This section searches for the biaxial strain in the (001) plane that brings the band gap of Al8Se5S3 (Pm) to 1.19 eV, within 0.01 eV. All runs use optB88-vdW in VASP 6.6.1. The crystal structures come from an earlier relaxation with PBE+D3(BJ). We can only run the calculations at 0, +0.8, +1.6 and +2.4 %.

The first run, at 0 %, gives 1.27 eV. I start at one end of the range, and the result is too high. This leaves settings on one side only. With +1.6 %, the value becomes 1.17 eV. With the target enclosed by the runs at 0 % and +1.6 %, we move to +0.8 % between them and find 1.22 eV. The search ends here without a setting that works. Between +0.8 % and +1.6 % the result crosses 1.19 eV, but both values fall outside the tolerance. Of the two, +1.6 % comes closest with 1.17 eV. A straight line between them hits the target at roughly +1.28 %.